### Finding the share of Zn replaced by Cd at which ZnCo2Si (P4/mmm) reaches a target mean nearest-neighbour distance

This search varies the share of Zn replaced by Cd for ZnCo2Si (P4/mmm) until its mean nearest-neighbour distance comes within 0.0030 Å of 2.4090 Å. Each run uses HSE12 in the unnamed plane-wave code. Runs are possible only at 0, 33.3, 66.7 and 100 %.

The first run, at 66.7 %, gives 2.3839 Å. That is too low. One run does not show which way to go, so a second run follows at 33.3 %. It gives 2.3636 Å. The result moves further from the target, so we switch to the other side and run at 100 %. It yields 2.4096 Å. With this result inside the tolerance, the search ends. It takes three runs in all.